## The strain along [11-20] under uniaxial stress at which AlP (wurtzite) reaches a chosen volume per atom

I looked for the strain along [11-20] under uniaxial stress at which AlP (wurtzite) has a volume per atom of 21.77 Å³, allowing 0.02 Å³ either way, using GFN1-xTB in tblite 0.8.0. Please keep in mind that the runs are restricted to 0, +1, +2 and +3 %.

At +1 %, the first calculation gave 21.61 Å³. With the result too low, I relied on the fact that stretching a crystal usually gives it more volume. That points towards +2 %, which gave 21.72 Å³. The value moved toward the target without reaching it. Continuing in the same direction, the run at +3 % gave 21.81 Å³. The search ends without a suitable setting. Between the neighbouring settings +2 % and +3 %, the results enclose 21.77 Å³, yet both fall outside the tolerance. The nearest is +3 %, at 21.81 Å³, and linear interpolation places the target at roughly +2.6 %.